**Finding a crystal with a set maximum zone-centre phonon frequency without LO shift among crystals of space group Imm2**

Out of 11 crystals of space group Imm2, we want the one with a maximum zone-centre phonon frequency without LO shift of 757.16 cm⁻¹ within 20.00 cm⁻¹. The maximum zone-centre phonon frequency without LO shift comes from SevenNet-l3i5 calculations in SevenNet, done candidate by candidate.

For every candidate we already know the mean atomic mass. It is listed below.

```
candidate     mean atomic mass (u)
Cd2PbS3                         88
YNbO4                           41
Ga4InSb5                       100
KRu2BiO6                        55
KLaZr2O6                        46
Cd7Te2Se2S3                     93
TaVN2                           65
Al2In3Sb3As2                    91
CrNiTe2                         91
FeCoNi                          58
Si4GeSn                         51
```

Among crystals of space group Imm2, a higher mean atomic mass mostly goes with a lower maximum zone-centre phonon frequency without LO shift, according to earlier results. This tells us where to look first.

1. The first candidate is FeCoNi. Its maximum zone-centre phonon frequency without LO shift comes out as 251.87 cm⁻¹.
2. Too low. The next candidate is YNbO4, with a lower mean atomic mass of 41 u, and it gives 853.76 cm⁻¹.
3. Drawing a straight line through the last two points, we expect the target near a mean atomic mass of 44 u. So we take KLaZr2O6 (46 u) and get 760.00 cm⁻¹.

That is close enough to 757.16 cm⁻¹, and this crystal is the one we were after.